There are 13 films with (11-20) faces to choose from. We want one with a surface energy of 0.298 J/m², give or take 0.060 J/m². We calculate one candidate at a time with PBE in Quantum ESPRESSO. The following table gives the mean nearest-neighbour distance of every candidate, taken from earlier calculations.

```json
[
  {"candidate": "CaGa2P2(11-20)", "crystal structure": "P6_3/mmc", "film": "7.7 Å", "mean nearest-neighbour distance (Å)": 2.4328},
  {"candidate": "WPb2(11-20)", "crystal structure": "P6_222", "film": "10.2 Å", "mean nearest-neighbour distance (Å)": 2.7700},
  {"candidate": "AlB3N4(11-20)", "crystal structure": "P3m1", "film": "6.8 Å", "mean nearest-neighbour distance (Å)": 1.5496},
  {"candidate": "PdPtBiSb(11-20)", "crystal structure": "P3m1", "film": "4.3 Å", "mean nearest-neighbour distance (Å)": 2.6567},
  {"candidate": "Cd5Te2Se2S(11-20)", "crystal structure": "R3m", "film": "6.7 Å", "mean nearest-neighbour distance (Å)": 2.6403},
  {"candidate": "InN(11-20)", "crystal structure": "wurtzite", "film": "5.3 Å", "mean nearest-neighbour distance (Å)": 2.1095},
  {"candidate": "ZrRuN2(11-20)", "crystal structure": "R-3m", "film": "5.0 Å", "mean nearest-neighbour distance (Å)": 2.1390},
  {"candidate": "TiSiC2(11-20)", "crystal structure": "P6_3mc", "film": "8.0 Å", "mean nearest-neighbour distance (Å)": 1.8879},
  {"candidate": "AlInP2(11-20)", "crystal structure": "R3m", "film": "6.1 Å", "mean nearest-neighbour distance (Å)": 2.4033},
  {"candidate": "Fe2TeSe(11-20)", "crystal structure": "P-6m2", "film": "8.0 Å", "mean nearest-neighbour distance (Å)": 2.5231},
  {"candidate": "B2PN(11-20)", "crystal structure": "P3m1", "film": "4.3 Å", "mean nearest-neighbour distance (Å)": 1.5999},
  {"candidate": "In2SbP(11-20)", "crystal structure": "R3m", "film": "4.4 Å", "mean nearest-neighbour distance (Å)": 2.6016},
  {"candidate": "Cd2TeSe(11-20)", "crystal structure": "P3m1", "film": "4.5 Å", "mean nearest-neighbour distance (Å)": 2.6545}
]
```

The choice was guided by earlier results for films with (11-20) faces. In that group, those with a larger mean nearest-neighbour distance mostly have a lower surface energy.

Our first candidate is Cd2TeSe(11-20), with a calculated surface energy of 0.154 J/m². The value is too low, so the next crystal needs a smaller mean nearest-neighbour distance. We try In2SbP(11-20) (2.6016 Å) and get 0.303 J/m². This is within the tolerance. So this crystal is the one, found after two runs.